Screening crystals that contain yttrium for a set value of band gap

Among 9 crystals that contain yttrium, one is sought whose band gap equals 3.51 eV to within 0.10 eV. Candidates are calculated one by one with LAK in VASP. Prior to the calculations, each structure was relaxed using r2SCAN.

Known values of mean atomic mass for the candidates are listed below.

```
candidate           mean atomic mass (u)
LuYTaNbO8 (P2)                     55.48
Y3ScGa2N6 (Pmmm)                   44.60
Ba2YNbO6 (Fm-3m)                   55.25
Y7ScO12 (Pm)                       42.96
LuY (WC type)                     131.94
LuYIn6 (P4/mmm)                   119.10
Y3Pd4 (R-3)                        98.91
Y3In2N5 (Immm)                     56.64
YScAl2As4 (I4/mmm)                 60.94
```

For crystals that contain yttrium, earlier results indicate that the band gap is mostly smaller where the mean atomic mass is higher. This serves as a guide.

The search starts with YScAl2As4, which gives 0.00 eV.

Since the value is too low, the search moves to a lower mean atomic mass. Y3ScGa2N6, with 44.60 u, gives 0.46 eV.

A value below the target calls for a lower mean atomic mass. The choice is Y7ScO12, whose mean atomic mass is 42.96 u, and its result is 3.46 eV.

This crystal is the one sought, and the search ends.